# Crystals that contain selenium screened for a wanted Fermi velocity

We searched 11 crystals that contain selenium for one with a Fermi velocity of 6.135 ×10⁵ m/s, within 0.200 ×10⁵ m/s. Each candidate was calculated in turn with LDA in Elk 10.4.9. All structures were first relaxed with PBEsol.

The table gives the mean atomic mass, known beforehand for all candidates.

| candidate | structure | mean atomic mass (u) |
|---|---|---|
| HgPbTeSe | R3m | 153.6 |
| Zn2SeS | R-3m | 60.4 |
| PdSe | NiAs type | 92.7 |
| LaSe | rock salt | 108.9 |
| ZnSe | NiAs type | 72.2 |
| TiSe | NiAs type | 63.4 |
| InAgSe2 | P3m1 | 95.2 |
| NaVSe2 | R-3m | 58.0 |
| VSe | rock salt | 65.0 |
| WSe3 | ReO3 type | 105.2 |
| HgSe | P6_3/mmc | 139.8 |

Among crystals that contain selenium, a higher mean atomic mass mostly goes with a higher Fermi velocity, according to earlier results. This trend guided the search.

We began with TiSe, which gives 2.511 ×10⁵ m/s. To raise the result, we chose HgSe, whose mean atomic mass is higher (139.8 u). This gives 2.657 ×10⁵ m/s. The value is too low. The next candidate, HgPbTeSe, has a higher mean atomic mass of 153.6 u and gives 5.996 ×10⁵ m/s. It is therefore the crystal we were looking for. The search took three runs.